The task is to find the pressure that gives Sr2NbBiO6 (P4/mmm) a volume per atom of 15.00 Å³, to within 0.09 Å³. The volume per atom is calculated with PBE in VASP. Calculations can be run only at the settings 0, 5, 10 and 20 GPa.

At 0 GPa, the calculation yields 15.57 Å³. The current value is too high. Since pressure lowers the volume per atom, the setting should move accordingly. The next run uses 10 GPa. Its value is 14.46 Å³. The last two runs define a straight line. It meets the target at roughly 5.1 GPa, so the next run is at 5 GPa. The value is 14.96 Å³. The tolerance is satisfied. The search therefore ends.

The runs discussed so far are summarised in the table below, in the sequence in which they were performed.

| pressure (GPa) | volume per atom (Å³) |
|---|---|
| 0 | 15.57 |
| 10 | 14.46 |
| 5 | 14.96 |